Calculations with r2SCAN in VASP are used, one candidate at a time, to find which of 17 crystals that contain zinc reaches a formation energy of -0.45 eV/atom, allowing 0.09 eV/atom. What is known beforehand is the mean atomic mass of each candidate, as given below.

| candidate | structure | mean atomic mass (u) |
|---|---|---|
| Zn4CdTe4Se | R3m | 96.33 |
| MgZnO2 | Fd-3m | 30.42 |
| Zn6CdTe4Se3 | R3m | 89.43 |
| Zn4TeSe2S | P1 | 72.39 |
| MgZnCd2O4 | Pm | 47.31 |
| ZnIn4CdO8 | F-43m | 54.65 |
| Zn2GaCuTe4 | I-42m | 96.80 |
| Zn5PbSe3S3 | Cm | 72.27 |
| MgZnCd2O4 | P3m1 | 47.31 |
| MgZnCdTeSe2 | Cmc2_1 | 81.27 |
| ZnCd3Te4 | Amm2 | 114.13 |
| Zn2C | P4_2/mnm | 47.59 |
| Sr2ZnPd2 | C2/c | 90.69 |
| Zn2Al3InO8 | Cm | 32.47 |
| CaZn10Cd | P6/mmm | 67.19 |
| ZnCd2HgS4 | Cm | 77.38 |
| Zn2PCl | P-6m2 | 49.30 |

Earlier results for crystals that contain zinc show that those with a higher mean atomic mass mostly have a higher formation energy, and this guides the choice of candidates. The crystal MgZnCd2O4 (P3m1) comes first, and its formation energy turns out to be -1.68 eV/atom. The value is too low, which points to a higher mean atomic mass. The next choice, MgZnCdTeSe2 at 81.27 u, yields -0.93 eV/atom. A linear estimate through the previous two points places the target at a mean atomic mass near 103.00 u. Of the untried candidates, Zn2GaCuTe4 with 96.80 u lies closest and comes out at -0.46 eV/atom. This result lies within the tolerance, and the crystal is the one sought.